Screening crystals of space group R3m for a target density

The search covers 12 crystals of space group R3m for a density of 7.86 g/cm³ ± 0.20 g/cm³. Each candidate is calculated separately with vdW-DF in SIESTA. Candidates and their mean atomic mass, known beforehand:

```
candidate  mean atomic mass (u)
NbCrCN                     42.7
Mg2ZnCdO4                  36.3
LuGaFeO4                   52.1
Sc4In3N7                   44.5
LiBS2                      20.5
TiNbCN                     41.7
NbMoCN                     53.7
NbWCN                      75.7
Al2O3                      20.4
ZnSiN2                     30.4
NaBS2                      24.5
ScAlGa2N4                  33.4
```

In earlier results for crystals of space group R3m, the mean atomic mass and the density mostly rise together. A candidate with a higher mean atomic mass is therefore expected to have a higher density.

1. First run: NbCrCN, giving 6.78 g/cm³.
2. The value is too low. LuGaFeO4, whose mean atomic mass is higher at 52.1 u, gives 6.64 g/cm³.
3. LuGaFeO4 shifted the value the wrong way. Mean atomic mass does not account for everything here. NbMoCN follows, chosen for its higher mean atomic mass of 53.7 u. Result: 7.90 g/cm³.

This is close enough to 7.86 g/cm³. The crystal sought has been found after three runs.